## Finding the biaxial strain in the (001) plane that gives NbAlFe2 (Heusler) the volume per atom we want

We now use VASP 6.6.1 and PBE to find out at what biaxial strain in the (001) plane the volume per atom of NbAlFe2 (Heusler) comes to 13.133 Å³, allowing a tolerance of 0.030 Å³. You cannot pick any setting you like, though. A run can be carried out at -1.5, -0.75, 0, +0.75 and +1.5 % only.

Our first calculation is at 0 %. The result is 12.883 Å³. So far the value is too low. Since stretching a crystal usually gives it more volume, the next setting to try is +0.75 %, which gives 13.016 Å³. If we draw a straight line through the last two results, it meets the target at roughly +1.41 %. We therefore run at +1.5 %, the closest available setting, and get 13.151 Å³. This lies within the tolerance, so the search is finished after three runs.